# The strain along [010] under uniaxial stress that gives RuAs2 (Pnnm) a chosen volume per atom

The aim is to find the strain along [010] under uniaxial stress at which the volume per atom of RuAs2 (Pnnm) reaches 17.335 Å³, within 0.020 Å³. Calculations with PBE in CP2K 2026.2 answer this. The set of possible settings was limited to -1.5, -0.75, 0, +0.75 and +1.5 %.

The first run, at +0.75 %, gives 17.409 Å³. The value obtained so far is too high. Since stretching a crystal usually gives it more volume, the search moves to 0 %. This run gives 17.323 Å³. The result falls within the tolerance. In total, the search took two runs. An interpolation between the runs places an exact value of 17.335 Å³ near +0.105 %.